### Searching crystals of space group I-42m for a target density

Among 14 crystals of space group I-42m, we search for one whose density is 4.256 g/cm³ within 0.200 g/cm³. The candidates are calculated one by one with PET-MAD-S 1.6+D3(BJ), using UPET 0.3.1. Each candidate's mean atomic mass is already available and is shown in the table.

| candidate | mean atomic mass (u) |
|---|---|
| GaCd2AuS4 | 77.47 |
| SrTi2PbO6 | 48.65 |
| Ga2HgS4 | 66.90 |
| GaCd2CuS4 | 60.79 |
| Li3PS4 | 22.50 |
| CaLi2SiO4 | 18.25 |
| AlCd2AgTe4 | 108.76 |
| Zn2GaCuS4 | 49.03 |
| GaInCu2S4 | 54.98 |
| GaCd2AgS4 | 66.33 |
| K3PS4 | 34.56 |
| Na3PS4 | 28.52 |
| CdAg2GeTe4 | 113.90 |
| ZnAl2Se4 | 62.18 |

Earlier results suggest a useful rule for crystals of space group I-42m: those with a higher mean atomic mass mostly have a higher density. The search followed this rule. First we calculate K3PS4 and obtain 1.748 g/cm³. The result is below the target. We therefore pick GaCd2AuS4, whose mean atomic mass is higher at 77.47 u, and obtain 5.630 g/cm³. A straight-line estimate through the latest two results gives a mean atomic mass of about 62.28 u. Of the candidates not yet calculated, ZnAl2Se4 lies nearest, at 62.18 u, and yields 4.391 g/cm³. That matches the target of 4.256 g/cm³, and the search stops after three runs.